A search over crystals that contain nitrogen for a given bulk modulus

The question here is which of 13 crystals that contain nitrogen has a bulk modulus of 110 GPa, within 10 GPa. The bulk modulus is calculated with PBEsol in the unnamed code, one candidate at a time.

Earlier calculations give the volume per atom for every candidate, as follows:

| candidate | structure | volume per atom (Å³) |
|---|---|---|
| ZnAlSeN | R3m | 15.5 |
| AlGa5As3N3 | Pm | 16.2 |
| Y3Sc4InN8 | Pmmm | 12.6 |
| Sc5GaN6 | P-62m | 12.8 |
| LiPbN | P4_2/mmc | 16.6 |
| Sc6AlN7 | C2/m | 10.8 |
| Ti3CrN4 | P-6m2 | 9.1 |
| TaMoN2 | P-6 | 10.9 |
| Y2Sc4AlGaN8 | Cmmm | 11.5 |
| Ga3AsPN | P3m1 | 17.9 |
| ScN | zinc blende | 14.2 |
| ZrW3N4 | Pm-3m | 10.4 |
| Ta2NbN3 | P-6m2 | 10.6 |

The choice was guided by earlier results for crystals that contain nitrogen, where those with a larger volume per atom mostly had a lower bulk modulus.

The first calculation, for Ta2NbN3, gave 355 GPa. The result lies above the target. The next candidate was LiPbN, with a larger volume per atom of 16.6 Å³, and it gave 66 GPa. A straight line through the last two results puts the target at a volume per atom of about 15.7 Å³. Of the candidates left, ZnAlSeN comes nearest, at 15.5 Å³, and it gave 110 GPa. Since that is close enough to 110 GPa, this crystal is the one the search was meant to find, and the search ends after three runs.